# Finding the thickness of a film with (100) faces that gives Mg5Te3Se2 (C2/m) a target minimum direct gap

The goal is the thickness of a film with (100) faces that brings the minimum direct gap of Mg5Te3Se2 (C2/m) to 1.68 eV, within 0.03 eV. We calculate with r2SCAN in VASP. For this question, the data set offers runs at 4.6, 9.2, 13.7 and 18.3 Å and nowhere else.

At 9.2 Å, the first calculation yields 2.10 eV.

That is too high, and one run does not show which way to go, so a second run follows at 13.7 Å. It gives 1.76 eV.

That step points the right way but falls short, so we go further, to 18.3 Å, which yields 1.68 eV.

This value falls within the tolerance of the target, so the search ends here after three runs.